**Finding the biaxial strain in the (001) plane at which Ti2N (I4_1/amd) reaches a target in-plane stress**

For Ti2N (I4_1/amd), we look for the biaxial strain in the (001) plane that gives an in-plane stress of -17.0 GPa within 1.0 GPa. Each run is a calculation with PBEsol in the unnamed plane-wave code. Only the settings -3, -1.5, +1.5 and +3 % can be used in the calculations.

Starting at -1.5 %, the value comes out as -8.0 GPa. It is known that more stretching needs more tensile stress. With the present value too high, the search therefore continues with -3 %, and the result is -17.5 GPa. The result falls within the tolerance, and the search stops after two runs. If one interpolates between the runs, the value -17.0 GPa itself corresponds to a setting of about -2.92 %.